The aim is to identify the biaxial strain in the (001) plane for which SrTiSnPbO6 (Pmm2) exhibits a density of 7.22 g/cm³ within 0.03 g/cm³. The calculations employ LDA as implemented in the unnamed code. Calculations could be carried out only at -3, -1.5, 0, +1.5 and +3 %.

At 0 %, the first result is 7.40 g/cm³. The current value is too high. As stretching a crystal usually lowers its density, the appropriate next setting is +3 %, for which the calculation returned 7.14 g/cm³. A linear estimate based on the last two runs places the target near +2.1 %. The closest available setting is +1.5 %, which yields 7.28 g/cm³. No available setting meets the target of 7.22 g/cm³ within the tolerance. The adjacent settings +1.5 % and +3 % bracket it, and the nearer result is that of +1.5 %, namely 7.28 g/cm³. A straight line between the two results would reach the target near +2.1 %.